To find a crystal among 9 films with (001) faces that contain oxygen whose ionisation energy equals 3.2 eV within 0.1 eV, we calculated the ionisation energy candidate by candidate using PBEsol in VASP. Earlier calculations provide the mean nearest-neighbour distance for each candidate, and these values are collected in the following table.

```
candidate        crystal structure                    film  mean nearest-neighbour distance (Å)
ZrTiO4(001)                   P2/c                   5.1 Å                               1.9387
NaLaO2(001)               I4_1/amd                  11.4 Å                               2.3728
Ag2CO3(001)                 P2_1/m                  14.8 Å                               1.5703
GeO2(001)                   rutile                   5.8 Å                               1.7990
ScInO3(001)                   C2/m                  19.7 Å                               2.0693
ZrSiO4(001)                      –   8 Å, O at the surface                               1.7366
BaLaHfBiO6(001)                  –  9 Å, Bi at the surface                               2.1601
Ba2PbO4(001)                I4/mmm                  19.9 Å                               2.2979
YAsO4(001)                  I4_1/a                  11.1 Å                               1.8127
```

The choice of candidates was guided by earlier results for films with (001) faces that contain oxygen, in which a larger mean nearest-neighbour distance mostly goes together with a lower ionisation energy.

The search started with ZrSiO4(001), whose ionisation energy comes out as 7.4 eV.

This is above the target, so we turned to a crystal with a larger mean nearest-neighbour distance, namely NaLaO2(001) (2.3728 Å), which gives 3.2 eV.

This candidate is accordingly the crystal in question, which brought the search to an end.